A search among crystals that contain calcium for a specified elastic constant C11

This brief records a search among 11 crystals that contain calcium for an elastic constant C11 of 111 GPa (tolerance 10 GPa). Each candidate is calculated in turn with SevenNet at the SevenNet-0 level. Values of the formation energy, known from earlier calculations, are listed for all candidates below.

```
candidate   structure  formation energy (eV/atom)
Ca2ClF3           R3m                     -3.5205
Ca3BPO3      P6_3/mmc                     -2.3566
Ba2CaHf3O9      P-3m1                     -3.3730
CaLi4CdSi2       R-3m                     -0.2351
CaSe        rock salt                     -2.0315
BaCaHf2O6       Fm-3m                     -3.3464
Ca6SnPbO2       Fm-3m                     -1.6178
Ca6SeSO4        P-3m1                     -2.5306
SrCa6Pb        P4/mmm                     -0.1535
CaInAsSe          R3m                     -0.9212
Ca2PbH6         P-3m1                     -0.2659
```

In earlier results for crystals that contain calcium, the formation energy and the elastic constant C11 mostly move in opposite directions, so that a higher formation energy tends to accompany a lower elastic constant C11. This informs the choice of candidate.

Ca6SnPbO2 is calculated first. Its elastic constant C11 is 78 GPa. The result is too low, so a crystal with a lower formation energy is taken next: CaSe, with a formation energy of -2.0315 eV/atom. It gives 86 GPa. On a linear estimate from the last two results, a formation energy of roughly -3.3243 eV/atom is required. The nearest remaining candidate is BaCaHf2O6, at -3.3464 eV/atom, which yields 326 GPa. From the last two results, a straight line indicates a formation energy of roughly -2.1685 eV/atom. Ca3BPO3, whose formation energy of -2.3566 eV/atom is nearest among those left, gives 126 GPa. Result: no crystal found. Judging by the results so far and the rule that guided the search, the formation energy of the sought crystal is expected to lie between -2.3566 eV/atom and -2.0315 eV/atom. No untried candidate lies in this interval. The closest result was 126 GPa, for Ca3BPO3.